## Searching over the strain along [0001] under uniaxial stress for a chosen density of Pt (hcp)

The question is at which strain along [0001] under uniaxial stress the density of Pt (hcp) reaches 20.49 g/cm³, within 0.01 g/cm³. I answered it with calculations using PBE in CP2K. As for the grid, it covers -1.5, -0.75, 0, +0.75 and +1.5 % and nothing in between, since no other settings could be run.

At +1.5 %, the first calculation comes out at 20.41 g/cm³.

Given that stretching a crystal usually lowers its density and that the result is too low, +0.75 % is next. That run returned 20.49 g/cm³. Close enough: the result is within tolerance, and two runs were needed in total.